# Tuning the density of CoPd (P4/mmm) by biaxial strain in the (001) plane

This search determines the biaxial strain in the (001) plane that gives CoPd (P4/mmm) a density of 10.731 g/cm³ within 0.020 g/cm³. Each run is a PBEsol calculation in GPAW. Results can be obtained for -1, 0, +1 and +2 %, and for no setting in between or beyond.

The first run, at −1 %, gives 10.873 g/cm³. So far the result is too high. It is known that stretching a crystal usually lowers its density. This points to +1 % as the next setting, and it gives 10.675 g/cm³.

The linear estimate from the last two runs is about +0.4 %. The closest setting that can be run is 0 %, and it gives 10.773 g/cm³. The target of 10.731 g/cm³ lies between the results for the neighbouring settings 0 % and +1 %. Neither result is within the tolerance, so the search ends without a match. The closest is 0 % at 10.773 g/cm³, and linear interpolation places the target near +0.4 %.

The table lists the runs above in the sequence in which they were made.

```
strain (%),density (g/cm³)
-1,10.873
1,10.675
0,10.773
```